Calculations with PBE in Quantum ESPRESSO are used to track down the biaxial strain in the (001) plane at which the Fermi velocity of WMoN2 (Imm2) comes to 5.487 ×10⁵ m/s, allowing a margin of 0.020 ×10⁵ m/s. Because runs can only be performed at 0, +1.2, +2.4 and +3.6 %, the question comes down to choosing among these settings.

The first run, at 0 %, gives 5.787 ×10⁵ m/s.

The search began at the edge of the range, where the result turned out too high. That narrowed the options to settings on one side only, and the following run, with +1.2 %, gives 5.641 ×10⁵ m/s.

On a linear estimate, the target lies at about +2.5 %. The nearest setting that can be used is +2.4 %, and it gives 5.479 ×10⁵ m/s.

That is within the tolerance, so the search ends there, after three runs.